The aim was an ionisation energy of 2.01 eV for MnH2O2 (single layer), within 0.01 eV, by adjusting the biaxial strain in its plane. All runs were PW91 calculations in SIESTA. Bear in mind that the only settings available for runs are -1, 0, +1 and +2 %.

A first calculation at 0 % came out at 2.09 eV. Too high, then, though from one point there's no telling which way to go. I therefore did a second run at +2 %, which came out at 2.25 eV. Drawing a straight line through the last two results gives about −1.0 % for the target. The closest setting I could use was −1 %, and there the result was 2.01 eV. That falls within the tolerance, so no further runs were needed.

In case it's useful, here is the full set of runs, in the order they were done.

\begin{tabular}{lr}
\hline
strain (\%) & ionisation energy (eV) \\
\hline
0 & 2.09 \\
2 & 2.25 \\
-1 & 2.01 \\
\hline
\end{tabular}